# Picking a crystal by its electron affinity from sheets that contain iodine

The task: among 11 sheets that contain iodine, find one with an electron affinity of 2.516 eV, within 0.060 eV. Each candidate takes an r2SCAN+D3(BJ) calculation in VASP, run one after another.

We start from the band gap values of the candidates, which come from earlier calculations:

| candidate | form | band gap (eV) |
|---|---|---|
| LaI3 | 2 layers | 3.51 |
| SbI3 | 2 layers | 2.37 |
| PbI2 | parallel, I over a deeper I | 2.87 |
| MgI2 | 4 layers | 4.21 |
| CdI2 | single layer | 2.90 |
| BiSbS2I2 | 2 layers | 1.94 |
| YSbI6 | single layer | 3.00 |
| SbAsI6 | single layer | 2.28 |
| BiI3 | single layer | 2.92 |
| Mg4I5Br3 | 2 layers | 4.34 |
| LaIO | 2 layers | 3.85 |

We can use a trend from earlier results: in sheets that contain iodine, a larger band gap usually comes with a smaller electron affinity.

Candidate one is SbI3, and its electron affinity is 3.875 eV. Since the value is too high, the next candidate has a larger band gap: MgI2 with 4.21 eV, giving 2.485 eV. That matches 2.516 eV closely enough, and we have found our crystal.